Which of 9 crystals of space group Amm2 has a longitudinal speed of sound of 4.69 km/s, within 0.10 km/s? Each candidate is calculated in turn. The calculations use MACE-MPA-0 in MACE. Earlier calculations supply the mean nearest-neighbour distance. The table gives it for every candidate.

```
candidate    mean nearest-neighbour distance (Å)
TaNb4N5                                   2.2260
Ga12CoIr3                                 2.4223
Sc3Hf3FeTe2                               2.7797
KLaRu2O6                                  2.1261
MgZnCd2S4                                 2.4452
Cu6SbAsSe8                                2.4368
NiPdGe                                    2.4150
TaNbMo2P4                                 2.4602
Mg2ZnCuO4                                 1.9604
```

The candidates are crystals of space group Amm2. For such crystals of space group Amm2, earlier results link a larger mean nearest-neighbour distance with a lower longitudinal speed of sound in most cases. The choice relies on this link.

The opening candidate is Ga12CoIr3, with a result of 4.53 km/s. Too low. The next pick is NiPdGe, whose mean nearest-neighbour distance is smaller, at 2.4150 Å. The result is 4.70 km/s. That is the crystal looked for. No further candidates are needed.